The density of 13 crystals of space group P6_3/mmc that contain nitrogen is not yet known. One with 4.151 g/cm³, within 0.600 g/cm³, is wanted. They are calculated one at a time with PET-MAD-S 1.6 in UPET. The candidates and their known mean atomic mass are as follows:

| candidate | mean atomic mass (u) |
|---|---|
| WMoN2 | 76.95 |
| Hf2Ti2AlN3 | 65.21 |
| Re2N | 128.81 |
| Ti2GaN | 44.87 |
| BeReN2 | 55.81 |
| Ti2AlN | 34.18 |
| VMoN2 | 43.73 |
| Ti4AlN3 | 32.56 |
| Sc2GaN3 | 33.61 |
| ZrHfN2 | 74.43 |
| Ti2InN | 56.14 |
| Ir2N | 132.82 |
| Ta2N | 125.30 |

The candidates are crystals of space group P6_3/mmc that contain nitrogen. In earlier results for such crystals, a higher mean atomic mass mostly went with a higher density. This rule guides the search.

The first candidate is Hf2Ti2AlN3. Its density comes out at 8.661 g/cm³.

The result is above the target, so a crystal with a lower mean atomic mass comes next. This is Sc2GaN3, with 33.61 u. Its result is 4.428 g/cm³.

With 4.428 g/cm³, Sc2GaN3 meets the target of 4.151 g/cm³.